At what uniaxial strain along z does the pressure of GaSb (zinc blende) reach 0.83 GPa, to within 0.10 GPa? We answer this with calculations using LDA in the unnamed code. Calculations can only be run at the following settings: -3, -2.5, -2, -1.5, -0.5, +0.5, +1, +1.5, +2, +2.5 and +3 %.

A first run at -3 % yields 1.81 GPa. The current value is too high, and stretching a crystal lowers the pressure in it. This points towards -0.5 %, where the result is 0.28 GPa.

From a straight line through the two most recent points, the target lies near -1.40 %. At -1.5 %, the nearest available setting, the result is 0.87 GPa. That is within the tolerance, so the search finishes after three runs.